Which strain along [111] under uniaxial stress gives Si5Sn3 (P-43m) a volume per atom of 24.82 Å³? We accept any result within 0.04 Å³. To find out, we run PBEsol calculations in VASP 6.6.1. Keep in mind that only a few settings are available. They are -2.4, -1.2, 0, +1.2 and +2.4 %.

We begin at 0 %. The first run gives 25.01 Å³. The current value is too high. Here the physics helps, since stretching a crystal usually gives it more volume. The next setting is therefore -2.4 %. It gives 24.66 Å³. A linear estimate from the last two runs points to about -1.3 %. We cannot use that exact value. The closest setting is -1.2 %, and it gives 24.83 Å³. That is what we wanted. The target of 24.82 Å³ is reached within the tolerance, and the search ends after three runs.